Target maximum atomic spin moment for Fe2NiRu (P4/mmm): search over pressure

For Fe2NiRu (P4/mmm), the pressure is varied until the maximum atomic spin moment comes to 2.708 μB within 0.030 μB. Runs use GPAW 26.7.0 with PBE. Runs are possible only at 0, 5, 10, 15 and 20 GPa.

A first run at 10 GPa yields 2.273 μB. This is too low, and one run does not show which way to go, so a second run is made at 15 GPa. It gives 2.204 μB. Since the last step led away from the target, the search turns to 5 GPa, which gives 2.357 μB. Since the last step fell short, the next run goes on to 0 GPa and gives 2.715 μB. That is close enough to 2.708 μB, and no further runs are made. Interpolated setting for exactly 2.708 μB: about 0.10 GPa.

All runs from the steps above are collected here in the order of execution.

| pressure (GPa) | max. spin moment of an atom (μB) |
|---|---|
| 10 | 2.273 |
| 15 | 2.204 |
| 5 | 2.357 |
| 0 | 2.715 |